### Matching a target band gap within sheets that contain selenium

One at a time, candidates from 8 sheets that contain selenium are calculated with PBE+D4 in CP2K, until one shows a band gap of 0.514 eV within 0.050 eV.

The table below lists the mean nearest-neighbour distance of every candidate, taken from earlier calculations.

| candidate | form | mean nearest-neighbour distance (Å) |
|---|---|---|
| Al4TeSe2S | single layer | 2.435 |
| GaSbTeSe2 | 2 layers | 2.771 |
| In2SeS | single layer | 2.604 |
| Ga2SeS | single layer | 2.410 |
| Bi2Te2Se | 2 layers | 3.056 |
| InSbSe3 | 2 layers | 2.779 |
| Ga2Bi2Te2SeS3 | single layer | 2.645 |
| Sb2Te2Se | 2 layers | 2.970 |

The choice is guided by a trend seen in earlier results for sheets that contain selenium: those with a larger mean nearest-neighbour distance mostly show a smaller band gap.

1. The calculation for InSbSe3, the first candidate, gives 0.459 eV.
2. Too low, so GaSbTeSe2 is tried next, with a smaller mean nearest-neighbour distance of 2.771 Å. Its result is 0.000 eV.
3. Contrary to the rule of thumb, GaSbTeSe2 took the value further from the target. The mean nearest-neighbour distance is evidently not the only factor, and the search goes on. Since the value is too low, the search turns to a smaller mean nearest-neighbour distance, choosing In2SeS (2.604 Å). It gives 1.707 eV.
4. By a linear estimate from the last two results, the target lies near a mean nearest-neighbour distance of 2.721 Å. The closest remaining candidate is Ga2Bi2Te2SeS3 (2.645 Å), which gives 0.508 eV.

This is the crystal the search was looking for, found after four runs.